How to screen crystals of space group Imm2 for a target minimum direct gap

Using revPBE in SIESTA, we will calculate the minimum direct gap of 10 crystals of space group Imm2 one by one until we find one at 1.257 eV, allowing a deviation of 0.100 eV. These calculations start from structures that had already been relaxed with PBE. The following table shows the mean atomic mass of each candidate, known in advance.

| candidate | mean atomic mass (u) |
|---|---|
| Ga3In2AsP4 | 64 |
| SrHfAl2O6 | 42 |
| Ga3AsP2 | 58 |
| HfAl2PbO6 | 54 |
| Al4GaAs2P3 | 42 |
| CaHfAl2O6 | 37 |
| YNbO4 | 41 |
| NaLaZr2O6 | 44 |
| Zn2CdSeS2 | 64 |
| BaHfAl2O6 | 47 |

What do earlier results for crystals of space group Imm2 tell us? Mostly, a higher mean atomic mass goes together with a smaller minimum direct gap, and we will let this guide the choice. To start, we calculate YNbO4 and obtain 3.924 eV. That is too high, so next is a crystal with a higher mean atomic mass: Ga3AsP2, at 58 u. It gives 1.325 eV. This is the crystal we were looking for, so the search is finished.